Which of the crystals of space group R3 that contain oxygen has the Debye temperature we are after?

Which of 11 crystals of space group R3 that contain oxygen has a Debye temperature of 425.88 K, to within 10.00 K? We calculate the Debye temperature for one candidate at a time, using SevenNet-l3i5 in SevenNet 0.13.0.

From earlier calculations we already know the volume per atom of each candidate:

| candidate | volume per atom (Å³) |
|---|---|
| GaIn2BiO6 | 13.315 |
| HfTiMn2O6 | 11.841 |
| ZnCdSn2O6 | 12.730 |
| GeSb2O6 | 13.899 |
| Sc2AlBiO6 | 11.892 |
| ScAl3O6 | 9.460 |
| YAl2GaO6 | 10.382 |
| Ti3AlO6 | 10.125 |
| Lu2GaInO6 | 12.602 |
| TiAlBi2O6 | 11.912 |
| Lu2ScAlO6 | 11.857 |

Among crystals of space group R3 that contain oxygen, a larger volume per atom has mostly gone with a lower Debye temperature in earlier results, and this helps us decide what to try next. The search starts with ScAl3O6, for which we obtain 838.72 K. Since the value is too high, we look for a larger volume per atom. ZnCdSn2O6 has 12.730 Å³, and its result is 338.76 K. A straight line through the last two results puts the target at a volume per atom of about 12.160 Å³. Of the crystals left, TiAlBi2O6 comes nearest, with 11.912 Å³, and it gives 328.19 K. Against the rule of thumb, TiAlBi2O6 takes us further from the target. This shows that volume per atom is not the only thing that matters, but we continue. Since the value is too low, we look for a smaller volume per atom. YAl2GaO6 has 10.382 Å³, and its result is 612.16 K. The last two results define a straight line that reaches the target at a volume per atom of about 11.386 Å³. HfTiMn2O6, with 11.841 Å³, is the closest of the remaining crystals, and it gives 426.94 K. This is within the tolerance, so this crystal is the one we were looking for.